Screening films that contain lead for a wanted minimum direct gap

The task is to find, among 8 films that contain lead, a crystal with a minimum direct gap of 2.05 eV, to within 0.09 eV, calculating one candidate at a time with PBEsol in the unnamed code.

The earlier calculations give us the mean nearest-neighbour distance of every candidate, as the table shows:

```
candidate          crystal structure                    film  mean nearest-neighbour distance (Å)
Cd4PbS5(010)                    C2/m                   3.9 Å                                2.480
SnPb4Se5(110)                 I4/mmm                   9.1 Å                                2.939
ZrTiPb2O6(010)                  Amm2                   8.0 Å                                2.013
PbClF(100)                    P4/nmm                  10.2 Å                                2.589
RbPb2AsBr2(11-20)              P-6m2                   6.4 Å                                3.019
Ge2PbSe3(001)                      –  9 Å, Ge at the surface                                2.800
Pb5Te3Se2(11-20)                R-3m                   8.9 Å                                2.947
CdPb3Te4(11-20)                 R-3m                   4.5 Å                                2.939
```

What guides the choice is a trend in earlier results for films that contain lead: where the mean nearest-neighbour distance is larger, the minimum direct gap is mostly smaller.

The first candidate is RbPb2AsBr2(11-20), with a minimum direct gap of 0.57 eV. The value is too low. The next choice is therefore Cd4PbS5(010), which has a smaller mean nearest-neighbour distance of 2.480 Å, and its result is 1.79 eV. We're below the target, so we pick ZrTiPb2O6(010), whose mean nearest-neighbour distance of 2.013 Å is smaller. That gives 2.80 eV. So here is where the search ends up. Going by the results so far and the rule we used to steer it, the crystal we want should have its mean nearest-neighbour distance somewhere between 2.013 Å and 2.480 Å, but none of the untried candidates falls in that window. After three runs, the closest we got was the value of Cd4PbS5(010), at 1.79 eV.